# Search over biaxial strain in the (0001) plane for a set mean nearest-neighbour distance in MgCl2 (R-3m)

This entry looks for the biaxial strain in the (0001) plane at which MgCl2 (R-3m) has a mean nearest-neighbour distance of 2.4892 Å, within 0.0020 Å. The runs use PBE+D3(BJ) in GPAW. The choice of setting is limited to -1.2, 0, +1.2 and +2.4 %.

The first run, at 0 %, gives 2.5007 Å. So far the result is too high. Since stretching a crystal usually moves its atoms apart, the search moves to −1.2 %. The value there is 2.4888 Å. The result meets the target within the tolerance. No further runs are needed. Interpolating between runs gives about −1.16 % for exactly 2.4892 Å.